Which share of Se replaced by Te gives Nb2W2Se3S5 (Pm) the wanted formation energy

The task is to find the share of Se replaced by Te that gives Nb2W2Se3S5 (Pm) a formation energy of -0.94 eV/atom within 0.01 eV/atom. Each run is an r2SCAN+D3(BJ) calculation in VASP. We can run the calculations at 0, 33.3, 66.7 and 100 % and at no other setting.

The first run, at 0 %, gives -0.98 eV/atom. The first result, taken at the outermost setting, was under the target. The search can only move one way from there, so 66.7 % followed, giving -0.85 eV/atom. Linearly, the last two runs point to about 21 %. The nearest setting is 33.3 %, and the calculation there gives -0.92 eV/atom. The target of -0.94 eV/atom lies between the results for the neighbouring settings 0 % and 33.3 %, but neither is within the tolerance. The closer one is 33.3 %, at -0.92 eV/atom. A straight line between the two results reaches the target at about 22 %.